## How to screen films that contain indium for a target band gap

In this example, the question is which of 10 films that contain indium has a band gap of 1.42 eV, within 0.06 eV. We calculate the band gap for one candidate at a time, using PBEsol in the unnamed code.

From earlier calculations we already know the mean nearest-neighbour distance of each candidate. The table lists them.

| candidate | crystal structure | film | mean nearest-neighbour distance (Å) |
|---|---|---|---|
| In3AsP2(010) | Imm2 | 6.3 Å | 2.5505 |
| AlGaIn3As5(010) | Cm | 6.3 Å | 2.5104 |
| YScInN3(110) | I4mm | 4.7 Å | 2.2058 |
| In4CuAg(100) | I422 | 13.5 Å | 2.7346 |
| In2Ag3BiO6(010) | C2/m | 15.3 Å | 2.0864 |
| Al2InAs2P(100) | I-4m2 | 10.1 Å | 2.4350 |
| AlIn4Sb5(010) | Cm | 4.6 Å | 2.7252 |
| InAgSn(010) | Amm2 | 3.5 Å | 2.7900 |
| Li7La3In2Bi6(10-10) | – | 12 Å, In at the surface | 2.9172 |
| GaInO3(001) | C2/m | 11.8 Å | 1.8947 |

Since earlier results for films that contain indium show that a larger mean nearest-neighbour distance mostly comes with a smaller band gap, the mean nearest-neighbour distance gives us a hint about where to look.

To start, we calculate Al2InAs2P(100) and obtain 0.60 eV. Because the result is too low, we choose In2Ag3BiO6(010), whose mean nearest-neighbour distance of 2.0864 Å is smaller. Its result is 1.52 eV. A straight line through the last two results puts the target at a mean nearest-neighbour distance of about 2.1243 Å. Among the crystals left, YScInN3(110) comes nearest (2.2058 Å), and it gives 0.60 eV. After three runs, it is time to take stock. The rule behind the search, together with the results we have, places the wanted mean nearest-neighbour distance between 2.0864 Å and 2.2058 Å. No candidate that is still untried lies in that range. Of everything computed, In2Ag3BiO6(010) came nearest, at 1.52 eV.